### Searching point defects in crystals that contain sulfur for a target change in volume per atom

We want to find, among 12 point defects in crystals that contain sulfur, one with a change in volume per atom of 4.0 % give or take 0.2 %. Each candidate is calculated in turn using SevenNet 0.13.0 with SevenNet-0. Each candidate's distance to the site's neighbours is known from previous calculations and is listed below.

| candidate | crystal structure | defect | mean distance to neighbours (Å) |
|---|---|---|---|
| Mg2SnS3 | P-3m1 | Br-doped, cell of 54 atoms | 3.1356 |
| Co2NiS4 | spinel | 12.5% As | 2.3935 |
| AlInS3 | R32 | Hg-doped, cell of 30 atoms | 2.9422 |
| LaGdSO2 | P3m1 | 16.7% F | 2.5118 |
| HgS | zinc blende | N-doped, cell of 32 atoms | 2.2047 |
| FeCu2GeS4 | I-42m | Nb-doped, cell of 32 atoms | 2.3481 |
| AlGaCu2S4 | I-4 | Ge-doped, cell of 32 atoms | 2.3653 |
| ZnCd5SeS5 | P3m1 | In-doped, cell of 48 atoms | 2.5271 |
| CdHg5S6 | Pm | 10% Al | 2.3196 |
| Zr2Sn2Se3S5 | Cm | Cl-doped, cell of 24 atoms | 2.7873 |
| Pb6Se5S | P2/m | 16.7% In | 2.9693 |
| Sr2SeS | P4/nmm | 25% Sb | 3.2234 |

Earlier results for point defects in crystals that contain sulfur show that those with a larger distance to the site's neighbours mostly have a larger change in volume per atom. This guides which candidate to try next.

For N-doped HgS, the first candidate, we get -2.9 %.

Below target. Going to a larger distance to the site's neighbours, we calculate Br-doped Mg2SnS3 (3.1356 Å) and get 3.9 %.

The result lies within the tolerance, which makes this crystal the answer.